**Matching a target mean nearest-neighbour distance in GaCuSe2 (Pmn2_1) by varying the biaxial strain in the (100) plane**

The task is set for GaCuSe2 (Pmn2_1). At which biaxial strain in the (100) plane does its mean nearest-neighbour distance come to 2.3799 Å, within 0.0020 Å? Calculations with PBEsol in SIESTA are used to answer this. Runs are possible only at -1, 0, +1 and +2 %.

A first run at 0 % gives 2.3830 Å. The present value is too high. The side to search is set by a known relation: stretching a crystal usually moves its atoms apart. Accordingly −1 % is used. It yields 2.3754 Å. Between −1 % and 0 %, no further settings are available. The target of 2.3799 Å falls between their results, but neither is within the tolerance. The closer value, 2.3830 Å, is given by 0 %. By a straight line between the two results, the target would be reached at about −0.4 %.